**Tuning the density of BaLaFe2O6 (Fm-3m) through the strain along [111] under uniaxial stress**

To find the strain along [111] under uniaxial stress at which BaLaFe2O6 (Fm-3m) attains a density of 7.151 g/cm³, within 0.005 g/cm³, we performed a series of PBEsol calculations with VASP. Since runs are possible only at -3, -2, -1 and 0 %, the answer is restricted to these values.

The search started from 0 %, which gives a value of 7.045 g/cm³.

It is known that stretching a crystal usually lowers its density. As the current result was too low, this pointed to −2 % as the next setting, and the run there gave 7.117 g/cm³.

From a linear estimate through the previous two runs, the target should lie at about −2.9 %. The closest setting that can be used is −3 %, and it gives 7.152 g/cm³.

The result is thus within the tolerance, and the search concluded after three runs in total.